The aim is to determine the pressure at which the lattice parameter c of SrCaSn2O6 (P4/mmm) reaches 8.05 Å to within 0.01 Å. The question is addressed through calculations with AM05 in SIESTA 5.4.2. Runs were possible at 0, 1.5, 3 and 6 GPa only, and the discussion below is confined to these settings.

The search begins at 0 GPa, where the result is 8.14 Å. At 3 GPa, the calculation gives 8.09 Å. This setting was selected because the preceding value was too high and because pressure usually shortens the lattice parameters. Linear estimation from the two latest runs suggests a setting of about 5.4 GPa. The nearest available choice, 6 GPa, is calculated next and yields 8.05 Å. With this result, the target of 8.05 Å is met within the tolerance, and the search concludes after three runs.